## Setting the density of Al (fcc) by pressure

At which pressure does the density of Al (fcc) reach 3.09 g/cm³, within 0.02 g/cm³? PBEsol calculations in the unnamed plane-wave code answer this. Only the settings 0, 3, 6, 9 and 12 GPa can be computed.

Run one, at 0 GPa: 2.77 g/cm³. The current value is too low, and pressure raises the density. This points to 6 GPa as the next setting. It gives 2.95 g/cm³. By a linear estimate the target lies at about 10.7 GPa. The run at 12 GPa, the nearest setting, gives 3.10 g/cm³. The result lies close enough to 3.09 g/cm³, within the tolerance, and the search is complete.